**Search over strain along [001] under uniaxial stress for a chosen maximum zone-centre phonon frequency without LO shift of NbP (I4_1md)**

Target: a maximum zone-centre phonon frequency without LO shift of 381.64 cm⁻¹ for NbP (I4_1md), within 0.70 cm⁻¹. Setting varied: strain along [001] under uniaxial stress. Each run is calculated with optB88-vdW in CP2K 2026.2. Only the settings -1.5, 0, +1.5 and +3 % are supported for runs.

A first calculation at 0 % gives 378.22 cm⁻¹. Too low, but a single run cannot show which way to move. The second run, at +1.5 %, yields 371.19 cm⁻¹. The last step went the wrong way. The next run is at -1.5 %, on the other side, and gives 381.99 cm⁻¹. That lies within the tolerance, which ends the search. Interpolation between the runs places the exact value of 381.64 cm⁻¹ at about -1.36 %.